Selection of a crystal with a specified density from crystals of space group P6_3/mmc

It was to be determined which of 11 crystals of space group P6_3/mmc has a density of 7.411 g/cm³ within 0.300 g/cm³. Candidates were calculated one after the other using SevenNet at the SevenNet-l3i5 level.

The mean atomic mass, already known for each candidate, is listed in the following table.

```
candidate  mean atomic mass (u)
PbClF                      87.2
ScCd3                      95.5
Cu                         63.5
Mg2ZnO3                    27.0
Nb2GaC                     66.9
Ta3SiC2                    99.2
Fe3Re                      88.4
GaCuO2                     41.3
GaInCd2O5                  54.4
HfMo2N3                    68.7
Fe2W                       98.5
```

Earlier results for crystals of space group P6_3/mmc show that those with a higher mean atomic mass mostly have a higher density. This is used to guide the choice of candidates.

1. The first candidate was GaInCd2O5, for which a density of 6.389 g/cm³ was obtained.
2. A result below the target was obtained, so Nb2GaC was selected, having a higher mean atomic mass of 66.9 u. The calculation gave 7.527 g/cm³.

This crystal is therefore the one that was sought, and the search is ended.